Target: minimum direct gap of KNbO3 (R3m) equal to 3.24 eV within 0.01 eV, varying strain along [0001] under uniaxial stress. Method LDA (VWN), code FLEUR. Geometries come from an earlier relaxation with PBE. The setting can only take the values -2, -1, 0, +1 and +2 %.

A first run at +1 % yields 3.35 eV. Above the target, and one run cannot tell which way to move. At 0 %: 3.29 eV. The last two runs, joined by a straight line, reach the target at roughly −0.8 %. At −1 %, the nearest possible setting, the result is 3.24 eV. That is within the tolerance of the target, so the search stops here after three runs.